# Finding the right pressure for a chosen mean nearest-neighbour distance in WMo2N3 (P6_3/mmc)

We look for the pressure that gives WMo2N3 (P6_3/mmc) a mean nearest-neighbour distance of 2.162 Å, within 0.001 Å. Each run is an r2SCAN calculation in VASP. Runs were possible at a fixed set of settings only. These were 0, 2.5, 5 and 7.5 GPa.

We start at 2.5 GPa. The result is 2.167 Å. The search tries 7.5 GPa next and gets 2.159 Å. The reason for this choice is simple. The value was too high, and pressure usually brings the atoms closer together. A straight line through the last two runs hits the target at about 5.6 GPa. The nearest available setting is 5 GPa. It gives 2.163 Å. The target is reached, and the search ends after three runs.